This entry finds the pressure at which the lattice parameter a of Co2NiSi6 (P-3m1) reaches 3.7320 Å, within 0.0040 Å. Calculations with r2SCAN in VASP 6.6.1 supply each value. Only the settings 0, 4, 8, 12 and 16 GPa are available for this search.

Starting at 0 GPa, the calculation gives 3.7586 Å. The value so far is too high. Since pressure usually shortens the lattice parameters, the search moves to 4 GPa, which gives 3.7339 Å. This meets the target of 3.7320 Å within the tolerance, so no further run follows.